### Dependence of the lattice parameter a of AlN (wurtzite) on pressure

This section determines the pressure at which the lattice parameter a of AlN (wurtzite) reaches 3.056 Å, within 0.004 Å. The question is answered by calculations with AM05 in SIESTA. The set of permitted settings comprises 0, 5, 10, 15 and 20 GPa and nothing beyond these.

At 0 GPa, the first run produces a value of 3.118 Å.

It is known that pressure usually shortens the lattice parameters. As the value at this stage is too high, the search proceeds to 5 GPa, which gives 3.095 Å.

A straight line fitted to the last two values meets the target at approximately 13.5 GPa. The run at 15 GPa, the setting closest to this estimate, returns 3.055 Å.

This agrees with the target within the tolerance, so no further calculation is required.